# Setting the mean nearest-neighbour distance of NaF (rock salt) by varying the strain along [110] under uniaxial stress

At which strain along [110] under uniaxial stress does the mean nearest-neighbour distance of NaF (rock salt) reach 2.273 Å, within 0.001 Å? Calculations with r2SCAN+D4 in VASP 6.6.1 answer this. Runs can only be done at -3, -2, -1 and 0 %. Nothing in between is available.

The first run, at 0 %, gives 2.282 Å. We know that stretching a crystal usually moves its atoms apart. With the value so far too high, the next setting to try is −1 %. It gives 2.275 Å. Right direction, but too short a step. The run at −2 %, further on, yields 2.269 Å. The search ends without a setting inside the tolerance. 2.273 Å falls between the results for −2 % and −1 %. Closest: −1 %, with 2.275 Å. Interpolating linearly between the two gives roughly −1.3 %.